Finding the share of Ge replaced by Ti that gives GeO2 (P3_221) a chosen density

The aim is to find the share of Ge replaced by Ti that brings the density of GeO2 (P3_221) to 2.247 g/cm³, to within 0.090 g/cm³. Each run is a calculation with SevenNet-l3i5 in SevenNet. Calculations are available only at 0, 33.3, 66.7 and 100 %.

The calculation at 33.3 %, the first in the series, gives 3.263 g/cm³. Too high so far. A second run at 66.7 % is needed to see which way to go, and it gives 2.646 g/cm³.

On a straight line through the last two runs, the target falls at roughly 88 %. The next run is therefore at 100 %, which gives 2.189 g/cm³. Since the value is now within the tolerance, no further runs are needed. The search took three runs in all.